Among 13 crystals that contain lead, one is sought whose formation energy equals −0.4821 eV/atom within 0.0800 eV/atom. The candidates are calculated one after the other with PBE in CP2K. The following table gives the mean atomic mass of all candidates, as known beforehand.

```
candidate,structure,mean atomic mass (u)
Hg3WPb3Sb2O14,P321,82
GeSnPb7C7,P3m1,108
Cs2SnPbBr6,P4/mmm,107
Cs2Pb2Br3Cl3,P-4m2,103
BaSrPb2O6,Imm2,74
Sc2TiPbO6,P4/mmm,44
Zn3PbTe2Se2,R3m,102
HfGePbO6,P2,62
SnPb3S4,Cmmm,109
Ti2SnPbO6,R32,52
CdHgPbSe3,P-6,126
Ga2PbO4,Ama2,59
CdPbTe2,P3m1,144
```

Earlier results for crystals that contain lead show that those with a higher mean atomic mass mostly have a higher formation energy. This guides the choice of candidates.

The search begins with Ti2SnPbO6. Its formation energy is calculated to be −2.2012 eV/atom.

The value is too low. Taking Cs2Pb2Br3Cl3 next, whose mean atomic mass is 103 u and thus higher, gives −1.5018 eV/atom.

The result lies below the target. The next choice is therefore CdHgPbSe3, whose mean atomic mass of 126 u is higher. Its result is −0.1340 eV/atom.

The last two results, joined by a straight line, point to a mean atomic mass of about 120 u. The nearest candidate left is SnPb3S4 (109 u), which gives −0.5181 eV/atom.

This crystal is therefore the one sought, and the search ends.